Search for the share of Y replaced by Hf that gives YB2 (P6/mmm) the wanted heat capacity at 300 K

Using VASP with PBEsol, a series of runs for YB2 (P6/mmm) was made to locate the share of Y replaced by Hf that gives a heat capacity at 300 K of 18.2 J/(K·mol of atoms) to within 0.1 J/(K·mol of atoms). Runs are restricted to 0, 33.3, 66.7 and 100 %.

A value of 17.5 J/(K·mol of atoms) is obtained in the first run, at 33.3 %. This is below the target, and since a single run does not show which direction to take, a second run follows at 0 %, giving 18.2 J/(K·mol of atoms). Since this is within the tolerance, no further runs are needed, and the search is complete after two runs.